For MoSe2 (P6_3/mmc) we ask which pressure gives a band gap of 0.60 eV within 0.01 eV. The answer comes from a series of LDA calculations carried out in SIESTA. Only 0, 1, 2 and 3 GPa can be chosen as settings for a run.

We start at 0 GPa and obtain 0.67 eV. With the first run at one end of the range giving too high a value, the search can only continue toward the other end. The next step is 2 GPa, which yields 0.55 eV. From the last two runs, a straight line suggests 1.2 GPa. We take the nearest available setting, 1 GPa, and obtain 0.60 eV. That is close enough. The setting we were looking for is 1 GPa, with 0.60 eV, found in three runs.